Our target is a mean nearest-neighbour distance of 1.885 Å for MgGeN2 (P3m1), within 0.001 Å. We vary the strain along [0001] under uniaxial stress and calculate each setting with TPSS in VASP 6.6.1. The answer has to come from a fixed set of settings, because runs are possible only at -1.5, 0, +1.5 and +3 %.

The first run, at 0 %, gives 1.882 Å.

The last value is too low, and stretching a crystal usually moves its atoms apart. So we step to +1.5 %, where the calculation returns 1.885 Å. With this value inside the tolerance, the search is complete after two runs.